A screen of crystals that contain magnesium by effective electron mass

The question is which of 11 crystals that contain magnesium has an effective electron mass of 0.53 mₑ, within 0.01 mₑ. The effective electron mass is calculated with vdW-DF-cx in SIESTA 5.4.2, one candidate at a time. The crystal structures had been relaxed beforehand with PBE.

The following table collects the band gap of each candidate from earlier calculations.

| candidate | structure | band gap (eV) |
|---|---|---|
| Rb3NaMg4F12 | Im-3m | 6.76 |
| Mg4ZnO5 | R-3m | 3.33 |
| Mg2Zn2Te3Se | R3m | 1.41 |
| MgZn5O6 | R3 | 1.22 |
| MgZnO2 | Pm | 1.79 |
| LiMg6GaO8 | P4/mmm | 2.35 |
| Mg2SiSnO6 | Cm | 2.27 |
| MgZnSn2O6 | R3 | 1.79 |
| Mg2SiGeO6 | Cm | 3.07 |
| RbNa3Mg4F12 | Im-3m | 6.34 |
| MgHfO3 | R3m | 1.94 |

Within crystals that contain magnesium, those with a larger band gap have mostly shown a larger effective electron mass in earlier results, and the selection follows this rule.

1. The search opens with Mg2SiGeO6, at 0.36 mₑ.
2. The value is too low, which points to a larger band gap. The next candidate, RbNa3Mg4F12 at 6.34 eV, gives 0.53 mₑ.

The search therefore ends here, with this crystal as the one sought.